### Finding the right biaxial strain in the (001) plane for a target mean nearest-neighbour distance of HfNbC2 (P4/mmm)

We want to find the biaxial strain in the (001) plane at which HfNbC2 (P4/mmm) has a mean nearest-neighbour distance of 2.2434 Å, to within 0.0020 Å. The calculations use PBE in CP2K. Calculations can be done at 0, +1.5, +3 and +4.5 % and at no other settings.

A first run at 0 % comes out at 2.2688 Å. We started at the edge of the range and landed too high. From here the search can only go one way, so we try +1.5 %. This gives 2.2557 Å.

Drawing a straight line through the last two results, we expect the target at about +2.9 %. At +3 %, the nearest setting we can use, the result is 2.2428 Å. That meets the target, so we stop after three runs.